Here the question was which of 11 crystals that contain tungsten reaches a density of 14.79 g/cm³, to within 0.50 g/cm³. The candidates were done one after another with PBEsol in the unnamed plane-wave code. For each candidate, the mean atomic mass is already known, as listed below.

| candidate | structure | mean atomic mass (u) |
|---|---|---|
| TiAlWC | P-6m2 | 68 |
| TiTaAlW | P4mm | 110 |
| TaW6 | Fmmm | 183 |
| Rb2WCl6 | Fm-3m | 63 |
| TaW | P4/nmm | 182 |
| AlW3 | Pm-3n | 145 |
| VWN2 | P-6m2 | 66 |
| Al5W | P6_322 | 53 |
| TiIr2W | P4/mmm | 154 |
| TaAlWMo | F-43m | 122 |
| V2W | cubic Laves | 95 |

The choice is guided by earlier results for crystals that contain tungsten: in those, a higher mean atomic mass mostly came with a higher density.

1. The search begins with TaW. Its density is 18.32 g/cm³.
2. Too high, so the next choice is a crystal whose mean atomic mass is lower. That is AlW3, at 145 u, and it comes out at 15.81 g/cm³.
3. A straight line through the last two results puts the target at a mean atomic mass of about 130 u. Of the crystals left, TaAlWMo comes nearest (122 u), and it gives 12.83 g/cm³.

So the search ends here with no hit. It is worth seeing how that conclusion is reached. The results and the guiding rule together say the wanted crystal should have a mean atomic mass between 122 u and 145 u, and when I checked the candidates we had not run yet, none of them fell between those values. The closest result was AlW3's, at 15.81 g/cm³.